This search goes through 11 crystals that contain tungsten to find one with a maximum zone-centre phonon frequency without LO shift of 373.4 cm⁻¹ within 9.0 cm⁻¹. Candidates are calculated one by one using r2SCAN in VASP.

For every candidate, the mean atomic mass is known beforehand and listed here.

\begin{tabular}{lrr}
\hline
candidate & structure & mean atomic mass (u) \\
\hline
HfW & CsCl type & 181.17 \\
PtW & Pmma & 189.46 \\
BaWO3 & cubic perovskite & 73.83 \\
AlWSe4 & Cmmm & 87.78 \\
HfWSi & Pnma & 130.14 \\
NbAl6W & P4/mmm & 54.83 \\
WC & rock salt & 97.93 \\
TaW2Mo & F-43m & 161.15 \\
Nb3W2 & Fmmm & 129.28 \\
VW & Fd-3m & 117.39 \\
TaWGe2 & P4/mmm & 127.51 \\
\hline
\end{tabular}

We can use a trend from earlier results here. For crystals that contain tungsten, those with a higher mean atomic mass mostly have a lower maximum zone-centre phonon frequency without LO shift.

Our first candidate, Nb3W2, gives a maximum zone-centre phonon frequency without LO shift of 212.7 cm⁻¹. The value is below the target, so we go to a lower mean atomic mass. BaWO3, with 73.83 u, gives 576.4 cm⁻¹. Drawing a straight line through the last two points, we expect the target near a mean atomic mass of 104.78 u. We pick WC (97.93 u), the nearest remaining, and get 379.6 cm⁻¹. This is the crystal we were looking for, so the search stops here.